The question here is the biaxial strain in the (0001) plane at which ZnO (wurtzite) attains a phonon-limited electron mobility at 300 K in the strained plane of 337.56 cm²/(V s), within 0.70 cm²/(V s), and it is answered by calculations with PBEsol in Quantum ESPRESSO 7.5. The mobility also draws on other calculations: HSE06 bands from VASP, and GGA electron–phonon couplings from Quantum ESPRESSO. Runs could be performed at -1.5, -1, -0.5 and 0 % and at no other settings.

The search begins at 0 %, which gives 340.18 cm²/(V s). With the first run placed at the extreme end of the range and its result too high, the search could only move in one direction. -1 % was therefore tried next, giving 327.19 cm²/(V s). Next comes -0.5 %, between -1 % and 0 %, whose results enclose the target. It gives 337.81 cm²/(V s). The result falls within the tolerance, which concluded the search. For exactly 337.56 cm²/(V s), interpolation between the runs suggests about -0.512 %.